The mean nearest-neighbour distance of GaP (wurtzite) should come to 2.3541 Å, within 0.0010 Å. The question is which biaxial strain in the (10-10) plane achieves this. Runs with LDA in GPAW 26.7.0 are used to find out. Only -2, -1, 0, +1 and +2 % can be used. Other settings are not available for runs.

A first calculation at -2 % gives 2.3281 Å. The value so far is too low. It is known that stretching a crystal usually moves its atoms apart. The next setting is therefore -1 %. It gives 2.3390 Å. The last two runs define a straight line. It meets the target near +0.4 %. The run is made at 0 %, the nearest setting, and gives 2.3505 Å. The value moved toward the target but stopped short. So the next run goes further, to +2 %. The result is 2.3571 Å. A linear estimate from the last two runs points to about +1.1 %. The closest setting that can be used is +1 %. The result there is 2.3539 Å. This lies within the tolerance. The search took five runs.